This entry records the search for the strain along [0001] under uniaxial stress at which the mean nearest-neighbour distance of WMoN2 (P3m1) reaches 1.997 Å, within 0.002 Å. Each run is a PBEsol calculation performed in the unnamed code. Calculations are available only at the following settings: 0, +0.75, +1.5 and +2.25 %.

Starting at 0 %, the value obtained is 1.978 Å. So far the result is too low. It is known that stretching a crystal usually moves its atoms apart. The search therefore moves to +0.75 %, which yields 1.988 Å.

A linear estimate based on the last two results places the target near +1.43 %. The closest setting that can be used is +1.5 %, and it yields 1.998 Å. The deviation from the target is within the tolerance, and the search stops here.